The biaxial strain in the (0001) plane is varied until the density of TiSn2Se3S3 (P3m1) lies within 0.007 g/cm³ of 5.008 g/cm³. The density is obtained with PBE+D3(BJ) in GPAW. Only the settings 0, +0.8, +1.6 and +2.4 % are available for calculation.

Run 1 is at 0 % and gives 5.057 g/cm³. The last result was too high. The relevant physical fact is that stretching a crystal usually lowers its density. Accordingly, +1.6 % was chosen next. This run gave 4.963 g/cm³. A linear estimate gives about +0.83 %. The nearest setting that can be used is +0.8 %. It gives 5.008 g/cm³. At +0.8 %, the result of 5.008 g/cm³ meets the target. This required three runs.